The target is a density of 6.554 g/cm³ for Ba2LaTaO6 (R-3), with a tolerance of 0.020 g/cm³. The setting to be varied is the biaxial strain in the (0001) plane. All runs use PBE in SIESTA 5.4.2. Calculations are available only at the following settings: 0, +1.5, +3 and +4.5 %.

At 0 %, the starting point, the value is 6.923 g/cm³. So far the result is too high. It is known that stretching a crystal usually lowers its density. The search therefore moves to +1.5 %. The value there is 6.810 g/cm³.

A straight line through the last two runs reaches the target at about +4.9 %. The nearest available setting is +4.5 %. It gives 6.553 g/cm³. The result is close enough to 6.554 g/cm³. The search is complete after three runs.